Crystals of space group Cmc2_1 with a prescribed band gap

Calculations with LDA in GPAW, one candidate at a time, are to find which of 9 crystals of space group Cmc2_1 has a band gap of 0.517 eV within 0.060 eV. The crystal structures had been relaxed beforehand with rev-vdW-DF2.

Already known for each candidate is the mean atomic mass, listed as follows.

```
candidate  mean atomic mass (u)
CdSnO2                     65.8
GeSnS2                     63.9
CuGeO2                     42.0
Sn2SbS2I3                 100.5
ZnGeO2                     42.5
GeSnSe2                    87.3
MgGeO2                     32.2
GeSnO2                     55.8
HBr                        40.5
```

Earlier results for crystals of space group Cmc2_1 show that those with a higher mean atomic mass mostly have a smaller band gap. The choice of candidate follows this rule. The calculation for HBr, taken first, yields 4.407 eV. Since the result is too high, Sn2SbS2I3 is taken next, with its higher mean atomic mass of 100.5 u. It gives 0.512 eV. With this value inside the tolerance, the search is complete after two runs.